Status of the search among crystals that contain germanium for a wanted shear modulus

The question is which of 10 crystals that contain germanium has a shear modulus of 30.0 GPa, within 3.0 GPa. I answer it by calculating the candidates one after another with PBE in VASP.

For each candidate, the volume per atom from earlier calculations is listed below.

```
candidate           volume per atom (Å³)
Pd3Ge (Cu3Au type)                  15.2
Si7Ge (P-4m2)                       20.8
Ge3Sn (P-4m2)                       26.9
Si3Ge3N8 (R-3m)                      9.3
RbAlGeO4 (P6_3)                     16.6
GePb3Se4 (Pm-3m)                    28.5
Hf2SiGeO8 (Immm)                    10.8
Al3Ru4Ge (Im-3m)                    13.6
Ta4GeC3 (P-43m)                     16.4
Si5Ge2Sn (Pm)                       22.9
```

For crystals that contain germanium, the shear modulus is mostly lower where the volume per atom is larger, according to earlier results. This guided my choice. I started with Hf2SiGeO8. Its shear modulus comes out as 112.9 GPa. Since the result is too high, I moved to Si7Ge, whose volume per atom is larger at 20.8 Å³. The result is 61.2 GPa. Drawing a straight line through the two latest results suggests a volume per atom of roughly 26.8 Å³. The closest remaining crystal is Ge3Sn, at 26.9 Å³, which yields 33.8 GPa. A straight line through the last two results puts the target at a volume per atom of about 27.7 Å³. Of the remaining candidates, GePb3Se4 comes nearest (28.5 Å³), and it gives 28.8 GPa. This is the crystal I was looking for, so the search ends after four runs.